Using PBEsol in VASP 6.6.1, we search for the pressure that brings the density of InCuO (C2/c) to 7.227 g/cm³, accepting any result within 0.060 g/cm³. The calculations can be done at 0, 2.5, 5 and 10 GPa and at no other settings.

At 5 GPa, the starting point, the result is 6.705 g/cm³. Our current value was too low. Physics helps here: pressure raises the density. That fixes the side of the next setting, 10 GPa, and the run there gave 7.249 g/cm³. With 7.249 g/cm³ at 10 GPa, the target is reached, and the search is complete after two runs.